Crystals of three elements: locating a crystal by its formation energy

Target: formation energy equal to −1.537 eV/atom within 0.080 eV/atom, among 11 crystals of three elements. Method PBEsol, code unnamed, one candidate per run. Mean atomic mass is available for all candidates beforehand:

```
candidate,structure,mean atomic mass (u)
Ca2ClF3,R3m,29
Al4Ni3Pt,Cmmm,60
Fe2Co3Ni3,P-4m2,58
SrSbO3,cubic perovskite,51
Y3InN4,I4/mmm,55
YZnSn,P6_3/mmc,91
FeCo2Ni2,C2/m,58
Co2RhMo,P4/mmm,79
Ti2InAg,P4mm,80
CoCu5Pt,Cm,82
SiGe2Sn5,R3m,96
```

For crystals of three elements, previous results show a trend: higher mean atomic mass, mostly higher formation energy. The choice of candidates follows it.

The first run, for SiGe2Sn5, gives 0.075 eV/atom.

That is above target. Next is Al4Ni3Pt, with a lower mean atomic mass of 60 u. Result: −0.741 eV/atom.

The result is too high. SrSbO3, whose mean atomic mass is 51 u and so lower, gives −2.000 eV/atom.

A straight line through the last two results puts the target at a mean atomic mass of about 54 u. The closest remaining candidate is Y3InN4 (55 u), which gives −1.321 eV/atom.

Result after four runs: no hit. Based on the values so far and the search rule, the crystal being sought should have a mean atomic mass between 51 u and 55 u, but none of the untried candidates falls in that range. Closest was Y3InN4 at −1.321 eV/atom.